To find the share of Ni replaced by Pt at which LaNi5 (P6/mmm) attains a mean nearest-neighbour distance of 2.522 Å, within 0.006 Å, we performed a series of SevenNet-l3i5 calculations with SevenNet 0.13.0. Since runs are possible only at 0, 20, 60, 80 and 100 %, the answer is restricted to these values.

At 80 %, the initial run gives 2.711 Å.

This value is too high, and since a single run does not show in which direction to proceed, a second calculation was performed at 20 %, giving 2.537 Å.

The last step moved the value in the right direction but not far enough, so we continued to 0 %, which gives 2.522 Å.

This is close enough to the target of 2.522 Å to fall within the tolerance, which ended the search.

A complete record of the runs discussed above is given in the table that follows, in the order of their execution.

```
share replaced (%)  mean nearest-neighbour distance (Å)
80                                                2.711
20                                                2.537
0                                                 2.522
```